## Selecting one of the crystals that contain indium by its band gap

The aim is to find, among 9 crystals that contain indium, a crystal whose band gap is 2.448 eV within 0.080 eV. Each candidate is calculated in turn with WC in FLEUR MaX-R8.1. The structures were not relaxed with the method used here but with PBEsol.

Below, each candidate is listed with its known mean atomic mass.

| candidate | mean atomic mass (u) |
|---|---|
| ScInO3 (R3) | 41.55 |
| GaIn2N3 (P-3m1) | 56.90 |
| Al2InN3 (Immm) | 35.13 |
| Ga2In2As3P (P3m1) | 78.10 |
| LuGa2InO6 (P-3m1) | 52.52 |
| YScInN3 (P2/m) | 48.45 |
| YGa2InN4 (R3m) | 49.90 |
| YSc2In2N5 (R-3m) | 47.85 |
| InAlN2 (P-4m2) | 42.45 |

Earlier results for crystals that contain indium show that those with a higher mean atomic mass mostly have a smaller band gap. This guides the choice among the candidates.

The first candidate is Ga2In2As3P, with a band gap of 0.000 eV. Too low a result calls for a lower mean atomic mass. The candidate YSc2In2N5, at 47.85 u, gives 1.288 eV. The result is below the target. A lower mean atomic mass is chosen next: Al2InN3, with 35.13 u, which gives 2.483 eV. This crystal is the one that was sought. Its value matches the target of 2.448 eV within the tolerance.